Controlling the maximum atomic spin moment of CrGe2Se3 (Immm) through the share of Se replaced by S

A search was made for the share of Se replaced by S at which the maximum atomic spin moment of CrGe2Se3 (Immm) equals 3.842 μB to within 0.004 μB, using SCAN as implemented in VASP 6.6.1. The atomic positions and cell shapes had been optimized beforehand with r2SCAN. Calculations are available only at 0, 33.3, 66.7 and 100 %, so the search is confined to these settings.

The search begins at 100 %, where the value is 3.762 μB. With the first run placed at one end of the range of settings and its result too low, the remaining candidates all lay on one side, and the following run, at 33.3 %, gave 3.819 μB.

Drawing a straight line through the last two points suggests a setting of about 6 %. The calculation at 0 %, the nearest possible value, gives 3.842 μB. This lies within the tolerance, and the search ended there.

The complete series of runs, in the order in which it was carried out, is given in the following table.

```
share replaced (%),max. spin moment of an atom (μB)
100,3.762
33.3,3.819
0,3.842
```